**Finding the share of Hf replaced by Zr that gives BaSrHf2O6 (Cmcm) a chosen lattice parameter a**

For BaSrHf2O6 (Cmcm), the share of Hf replaced by Zr is to be found at which the lattice parameter a comes to 8.3254 Å ± 0.0040 Å. Each setting is calculated with MACE-MPA-0+D3(BJ) in MACE 0.3.16. Within this protocol, a run can be made at each of 0, 25, 50, 75 and 100 %, and at no setting outside this list.

A first calculation at 25 % returns 8.2824 Å. The value is too low so far. To learn how it responds, the next run is at 50 %, giving 8.3028 Å. A linear estimate from the last two points puts the target near 78 %, so the run is made at 75 %, the closest setting available, and gives 8.3230 Å. This meets the target of 8.3254 Å: at 75 % the value is 8.3230 Å. The search took three runs.